## Finding the share of Cl replaced by Br at which LiH2ClO (Cmcm) reaches a target lattice parameter a

For LiH2ClO (Cmcm), the share of Cl replaced by Br is varied until the lattice parameter a comes to 7.918 Å, within 0.020 Å. The calculations use PBEsol in VASP. The available settings are 0, 25, 50, 75 and 100 %, and runs at any other setting are not possible.

A first calculation at 50 % yields 7.818 Å. Since one run cannot show the direction, and the value is below the target, the next run is at 25 %. It yields 7.687 Å. A linear estimate from the last two runs puts the target near 69 %. The next run is at 75 %, the closest setting available, and gives 7.925 Å. This is within the tolerance, and the search ends after three runs.